Ta2W3N5 (P-6m2): the biaxial strain in the (0001) plane that gives a volume per atom of 10.43 Å³ within 0.02 Å³ is sought. Each run uses PET-OMAD-S in UPET. Only 0, +0.8, +1.6 and +2.4 % are open for calculation.

First run at +2.4 % gives 10.64 Å³. Current result: too high. Because stretching a crystal usually gives it more volume, +1.6 % is the setting to try next. The run gives 10.53 Å³.

The last two runs put the target at about +0.87 % on a straight line. The closest setting, +0.8 %, gives 10.43 Å³. This is within tolerance of the target, so the search ends.

The table below lists every run from this entry in order of execution.

```
strain (%)	volume per atom (Å³)
2.4	10.64
1.6	10.53
0.8	10.43
```